**Selecting a crystal by bulk modulus among crystals that contain gallium**

PBEsol calculations in VASP are run one candidate at a time to find which of 10 crystals that contain gallium has a bulk modulus of 58.89 GPa, within 4.00 GPa.

Earlier calculations give the formation energy for each candidate, as listed below.

| candidate | formation energy (eV/atom) |
|---|---|
| GaInPt (half-Heusler) | -0.479 |
| La3GaN4 (Pm-3m) | -0.851 |
| BaGaGeH (P3m1) | -0.564 |
| AlGaB2P4 (P-42m) | -0.224 |
| GaSb3P4 (Cm) | 0.038 |
| VGaO4 (Cmcm) | -2.203 |
| Sc2Ga3InN6 (P-3m1) | -0.732 |
| YGaIn2N4 (Pm) | -0.521 |
| Ga2InSb3 (I-4m2) | -0.089 |
| Ga2InAsP2 (Cm) | -0.303 |

The choice is guided by earlier results for crystals that contain gallium: those with a higher formation energy mostly have a lower bulk modulus.

La3GaN4 is the first candidate. Its bulk modulus is 130.39 GPa.

GaSb3P4 follows, as its formation energy of 0.038 eV/atom is higher and the last result was too high. The result is 39.28 GPa.

Using a straight line through the last two results, the target formation energy is about -0.153 eV/atom. Among the remaining candidates Ga2InSb3 is closest, at -0.089 eV/atom, and yields 48.33 GPa.

AlGaB2P4 follows, as its formation energy of -0.224 eV/atom is lower and the last result was too low. The result is 116.03 GPa.

Across four runs, the search did not find the wanted crystal. Going by the results and the guiding rule, its formation energy ought to be between -0.224 eV/atom and -0.089 eV/atom. None of the untried candidates is in that range. The closest result came from Ga2InSb3, at 48.33 GPa.